Among 13 crystals that contain oxygen, we seek one whose bulk modulus is 45.3 GPa within 6.0 GPa, calculating candidates one by one with PBE in VASP 6.6.1. The table below lists the formation energy of each candidate, taken from calculations carried out previously.

| candidate | structure | formation energy (eV/atom) |
|---|---|---|
| TaNbP2O10 | P4mm | −2.54 |
| TaNbAs2O10 | P4mm | −1.97 |
| ZrSnPb2O6 | Cm | −1.95 |
| TiPbTeO2 | P4/mmm | −1.28 |
| KCuO | P4/mmm | −0.89 |
| LaScO3 | P2_1/m | −3.49 |
| NaLiCu2O4 | P-1 | −1.03 |
| BaSr2Ti3O9 | P-3m1 | −3.13 |
| AlIn2BO6 | R32 | −1.99 |
| MnSiO4 | Cmmm | −2.13 |
| ScAlGa2O6 | R-3 | −2.49 |
| BaCNClO | P2_1/m | −1.62 |
| ScTaO4 | Cmmm | −3.16 |

Among crystals that contain oxygen, a higher formation energy has generally gone together with a lower bulk modulus in earlier results. The search makes use of this. We begin with ZrSnPb2O6, which gives 115.8 GPa. To lower the result, a candidate with a higher formation energy is needed, and KCuO (−0.89 eV/atom) is calculated next, giving 42.5 GPa. The result agrees with the target of 45.3 GPa to within the tolerance, so this crystal is the one required.